Finding a chosen maximum zone-centre phonon frequency without LO shift among crystals of three elements

The aim is to find, among 14 crystals of three elements, a crystal whose maximum zone-centre phonon frequency without LO shift is 248 cm⁻¹, to within 20 cm⁻¹. Candidates are calculated one after the other using PBEsol in VASP.

The table below lists the mean nearest-neighbour distance of each candidate, taken from earlier calculations.

| candidate | structure | mean nearest-neighbour distance (Å) |
|---|---|---|
| NiRh2Ru | P3m1 | 2.5479 |
| Li2ZnGe | F-43m | 2.6301 |
| NbWO4 | Cmmm | 1.9915 |
| V6CN2 | P-31m | 1.9760 |
| MgCdSe2 | R-3m | 2.7593 |
| KTlO | C2/m | 2.4478 |
| Cd3TeSe2 | Cmc2_1 | 2.6682 |
| MnPdTe2 | P-3m1 | 2.7684 |
| InCuGe | half-Heusler | 2.6710 |
| YAl3O6 | R3 | 1.9062 |
| ZnAlAu | half-Heusler | 2.5943 |
| MgHfSi | P6_3/mmc | 2.7028 |
| TiSiO4 | Pmmm | 1.8361 |
| BaSr2O3 | P-3m1 | 2.6089 |

In earlier results for crystals of three elements, the ones with a larger mean nearest-neighbour distance mostly had a lower maximum zone-centre phonon frequency without LO shift. This serves as a guide for the search.

The first crystal calculated is Li2ZnGe. Its maximum zone-centre phonon frequency without LO shift is 376 cm⁻¹. To bring the value down, a crystal with a larger mean nearest-neighbour distance is needed. MgCdSe2, with a mean nearest-neighbour distance of 2.7593 Å, gives 249 cm⁻¹. This crystal is within the tolerance, and the search is complete.